For Cr4AlCuS8 (F-43m), we look for the biaxial strain in the (001) plane that brings the strain normal to the plane to -0.713 %, within 0.100 %. Each setting is calculated with PBE, using the unnamed plane-wave code. The calculations are limited to -1.5, -0.75, +0.75 and +1.5 %, and no other settings are possible.

Starting at -0.75 %, the value comes out as 0.703 %.

Current value: too high. Because a crystal that is stretched in a plane usually gets thinner across it, the search moves toward +0.75 %. Result: -0.715 %. This is within the tolerance, so the search stops here.